Dependence of the distance to the site's neighbours of GaSBr (sheet) on share of S replaced by As

At which share of S replaced by As does the distance to the site's neighbours of GaSBr (sheet) equal 2.557 Å, within 0.003 Å? The question is answered by PET-OMat-S calculations in UPET. Runs are restricted to the settings 0, 8.33, 12.5 and 25 %.

At 12.5 %, the first run yields 2.538 Å.

With the value too low and the trend unknown, the next run is placed at 8.33 %, giving 2.533 Å.

A straight line through the last two runs reaches the target at about 28.3 %. The nearest available setting, 25 %, gives 2.557 Å.

The target of 2.557 Å is reached at 25 %, with a value of 2.557 Å. This completes the search after three runs.